The aim is to find the strain along [100] under uniaxial stress at which the uniaxial stress of Ta2W2CN (P2/m) reaches 4.0 GPa, within 0.4 GPa. Calculations with r2SCAN in VASP answer this. The set of possible settings was limited to -1.5, -0.75, +0.75 and +1.5 %.

At -0.75 %, the calculation yields -2.1 GPa.

The value obtained so far is too low. Since more stretching needs more tensile stress, the search moves to +0.75 %. This run gives 1.8 GPa.

The last two runs suggest, on a straight line, a setting of about +1.60 %. The closest available choice is +1.5 %, which gives 3.9 GPa.

This value meets the target of 4.0 GPa within the tolerance. The search is complete.

The following table repeats each run from the text above in sequence.

<table>
<tr><th>strain (%)</th><th>uniaxial stress (GPa)</th></tr>
<tr><td>-0.75</td><td>-2.1</td></tr>
<tr><td>0.75</td><td>1.8</td></tr>
<tr><td>1.5</td><td>3.9</td></tr>
</table>